I want the biaxial strain in the (001) plane at which ZrO2 (Pca2_1) has a density of 6.112 g/cm³, to within 0.006 g/cm³. The runs are PBEsol calculations in VASP. The settings available to me are -1.5, -1, -0.5 and 0 %, and no others.

I start at −1 %, which gives 6.151 g/cm³.

The value so far is too high. Since stretching a crystal usually lowers its density, I moved to 0 %, which gives 6.071 g/cm³.

A straight line through the last two runs reaches the target at about −0.51 %. The nearest available setting is −0.5 %, which gives 6.111 g/cm³.

Close enough to 6.112 g/cm³. I stop the search after three runs.